Calculations with r2SCAN+D3(BJ) in VASP are made, one candidate after another, to find which of 13 crystals of the CsCl type reaches a volume per atom of 23.9 Å³ within 0.9 Å³. The mean atomic mass is already known for each candidate and is listed below:

```
candidate  mean atomic mass (u)
GdCd                        135
TiO                          32
NaCr                         37
TiAl                         37
PdGe                         90
PbTe                        167
PbS                         120
CoO                          37
BaNa                         80
CuO                          40
InSe                         97
ZnAu                        131
MnAs                         65
```

The choice follows a trend seen in earlier results for crystals of the CsCl type, in which a higher mean atomic mass mostly goes with a larger volume per atom.

For CuO, the first candidate, the calculation yields 8.7 Å³.

A higher mean atomic mass is called for, as the last value was too low. For InSe, with a mean atomic mass of 97 u, the calculation gives 22.8 Å³.

The value lies below the target. The search therefore turns to PbS, whose mean atomic mass of 120 u is higher, and obtains 23.6 Å³.

Since this result is within the tolerance, the crystal in question is the one looked for.